### Finding the biaxial strain in the (001) plane at which Al2SbAs (P-4m2) reaches a target maximum zone-centre phonon frequency without LO shift

Calculations with PBE in SIESTA were used to determine the biaxial strain in the (001) plane at which Al2SbAs (P-4m2) attains a maximum zone-centre phonon frequency without LO shift of 340.70 cm⁻¹, within 1.00 cm⁻¹. Only the settings -2, -1, 0, +1 and +2 % are accessible in the present set of runs.

We started at 0 %, which gives 352.77 cm⁻¹. The value exceeds the target, and with a single run the direction is unknown. At +1 %, a second calculation gives 347.09 cm⁻¹. A straight line through the last two runs reaches the target at about +2.1 %. The nearest available setting, +2 %, gives 340.41 cm⁻¹. Since this result is within the tolerance, no further runs were needed. In total, the search took three runs.